Here we're looking for the biaxial strain in the (110) plane that gives Sc2AlN3 (I4/mmm) an in-plane stress of 5.6 GPa, within 1.0 GPa. The calculations are done with PET-OMat-S+D3(BJ) in UPET. We can only run it at -2.4, -1.2, +1.2 and +2.4 %, so those are the settings to pick from.

The first run, at -1.2 %, gives -6.1 GPa. We know that more stretching needs more tensile stress. With the current value too low, the sensible next step is +2.4 %, and that gives 9.6 GPa. If you draw a straight line through the last two points, it reaches the target near +1.5 %. So we go to +1.2 %, the closest available, and get 5.2 GPa. So we're within the tolerance, and that ends the search.